Thickness of a film with (110) faces needed for a given band gap in AlAs (zinc blende)

At what thickness of a film with (110) faces is the band gap of AlAs (zinc blende) equal to 1.16 eV, within 0.02 eV? r2SCAN calculations in VASP give the answer. Runs are possible only at the following settings: 6, 10, 14.1 and 18.1 Å.

Starting at 6 Å gives 0.62 eV. Starting at the extreme setting left a value that is too low. Every remaining setting lies on one side. The next run uses 10 Å and gives 1.16 eV. That result is close enough to 1.16 eV. The search stops after two runs.